There are 12 crystals of space group Cm. We need one with a longitudinal speed of sound of 4.136 km/s within 0.100 km/s. Each candidate is run separately with MACE-MPA-0 in MACE.

Earlier calculations give the mean nearest-neighbour distance of each candidate:

```
candidate      mean nearest-neighbour distance (Å)
Al2GaSb3As4P2                                2.508
YScAsTe                                      2.820
ZrHfN2O                                      2.136
Sc4HfSi2GeO14                                1.797
Ta5NbC3                                      2.185
AlGa3GeSb2Te                                 2.554
AlGa3Sb3As                                   2.588
Ta3Nb4VC2N6                                  2.184
Ti5Mo2C3N4                                   2.104
Ta3AsP2                                      2.525
GaIn4Sb4P                                    2.682
Al4As2PN                                     2.175
```

Guide for the choice: among crystals of space group Cm, a larger mean nearest-neighbour distance has mostly come with a lower longitudinal speed of sound in earlier results.

The first run is on Ta5NbC3. It gives 5.651 km/s. Too high, so we look for a larger mean nearest-neighbour distance. Al2GaSb3As4P2 has 2.508 Å. It gives 4.101 km/s. This is the crystal in question, and the search is done.